A search among crystals that contain gallium for a chosen shear modulus

The question was which of 11 crystals that contain gallium has a shear modulus of 26.0 GPa, within 3.0 GPa. The shear modulus had to be calculated with PET-MAD-S 1.6 in UPET 0.3.1 for one candidate at a time.

For each candidate, the mean nearest-neighbour distance has been calculated previously and is given in the following table.

| candidate | structure | mean nearest-neighbour distance (Å) |
|---|---|---|
| Al2GaInSb4 | Pm | 2.6831 |
| GaIn2Bi3 | Imm2 | 2.8062 |
| GaBP2 | P-4m2 | 2.1091 |
| GaBP2 | Pmc2_1 | 2.0796 |
| SrZn2Ga2 | Imm2 | 2.7042 |
| Al5GaP6 | P31m | 2.3676 |
| Ga3InCd2S8 | C2 | 2.3185 |
| Al3Ga3SbAs3P2 | Cm | 2.4249 |
| ScAlGaInS6 | Cm | 2.3666 |
| GaBAsN | R3m | 1.7944 |
| GaInSb2 | R-3m | 2.9153 |

Earlier results for crystals that contain gallium show that those with a larger mean nearest-neighbour distance mostly have a lower shear modulus. I used this to guide the choice of candidates. Starting with Al5GaP6, I obtained a shear modulus of 48.3 GPa. The result being too high, the next candidate was Al2GaInSb4, which has a larger mean nearest-neighbour distance (2.6831 Å). It gave 25.7 GPa. This is the crystal sought. The search took two runs in total.